Target: an effective hole mass of 0.344 mₑ, within 0.040 mₑ. Candidates: 13 crystals that contain gallium. Method: GLLB-SC in GPAW, one candidate per run. The crystal structures were relaxed with PBEsol beforehand.

Earlier calculations give the minimum direct gap of each candidate:

| candidate | minimum direct gap (eV) |
|---|---|
| ScGaN2 (P-4m2) | 4.305 |
| GaB2PN2 (P3m1) | 1.077 |
| AlGaIn2N4 (Cm) | 1.442 |
| Ga2InP3 (I-4m2) | 2.183 |
| Sc2GaN3 (P-3m1) | 3.428 |
| AgGaS2 (I-42d) | 2.230 |
| Cs2LiGaH4F2 (C2/m) | 5.251 |
| AlGa5N6 (P3m1) | 3.573 |
| Ga5InN6 (Cm) | 2.365 |
| Al3GaAs2P2 (Pm) | 2.204 |
| Ga3P2N (Cc) | 1.973 |
| Ga3AlN4 (Pm) | 3.920 |
| LiGaO2 (Pna2_1) | 6.059 |

Among crystals that contain gallium, those with a larger minimum direct gap mostly have a larger effective hole mass, according to earlier results. The search uses this trend.

For Sc2GaN3, the first candidate, the effective hole mass is 0.790 mₑ. This is too high, so a crystal with a smaller minimum direct gap is next: Ga3P2N, with 1.973 eV. It gives 0.352 mₑ. This is the crystal sought. In total, two runs were made.